Among 11 crystals that contain hafnium, one is to be found whose density equals 11.79 g/cm³ within a tolerance of 0.30 g/cm³. The candidates are calculated one after another, with PET-OMat-S in UPET 0.3.1.

The following table gives the known mean atomic mass of every candidate.

```
candidate,structure,mean atomic mass (u)
HfTiNbN3,I4mm,60
HfTi3O8,Pm,38
ZrHf5N8,I-4,78
HfSi5N8,R-3m,31
Zr3HfIn6Au6,I-42m,145
ZrHfC2,Imma,73
Hf2TiNb2C2N3,Imm2,66
ZrHfTi2N2,P2_1,66
HfNbMoN3,Imm2,68
HfVO4,Pmc2_1,49
HfCuSn,P6_3mc,120
```

The selection is guided by earlier results for crystals that contain hafnium, in which a higher mean atomic mass mostly accompanies a higher density.

A first calculation is made for HfSi5N8, giving 5.47 g/cm³. As the result is too low, ZrHf5N8 is taken next, its mean atomic mass of 78 u being higher. The calculation gives 8.33 g/cm³. If the last two results are joined by a straight line, the target corresponds to a mean atomic mass of roughly 135 u. Among those not yet calculated, Zr3HfIn6Au6 (145 u) is nearest, and the result is 11.78 g/cm³. This crystal is therefore the one sought, and the search is ended.